Goal of this search: a mean nearest-neighbour distance of 2.9079 Å for SnPbSeS (R3m), with a tolerance of 0.0020 Å. The setting varied is biaxial strain in the (0001) plane. Calculations use PBEsol in Quantum ESPRESSO 7.5. Only a limited set of settings is available. It consists of -1.6, -0.8, 0, +0.8 and +1.6 %.

First try: +0.8 %. This gives 2.9324 Å. Here the result is too high. It is known that stretching a crystal usually moves its atoms apart. Following this, we try 0 %. It yields 2.9245 Å.

The linear estimate from the last two runs is -1.68 %. Nearest to that is -1.6 %, which gives 2.9090 Å. It meets the tolerance. In total the search took three runs.